At what shear strain between [010] and [100] does the mean nearest-neighbour distance of FeCoB (Fmmm) reach 2.1168 Å, within 0.0010 Å? To be settled by PET-OMat-S calculations in UPET. We are restricted to 0, +1.5, +3 and +4.5 %. Any other setting cannot be run.

At 0 % the result is 2.1303 Å. An end setting was used first and its value is too high. Only one side is left to search, and +1.5 % comes next, with 2.1250 Å.

The last two runs, joined by a straight line, meet the target at roughly +3.8 %. Using +4.5 %, the nearest available, gives 2.1141 Å. Between +1.5 % and +4.5 % the target must be crossed, so +3 % next. Result: 2.1196 Å. Result: no setting found. +3 % and +4.5 % bracket the target of 2.1168 Å but both miss it by more than the tolerance, and no setting lies between them. Best is +4.5 % (2.1141 Å). Linear estimate for the target: about +3.8 %.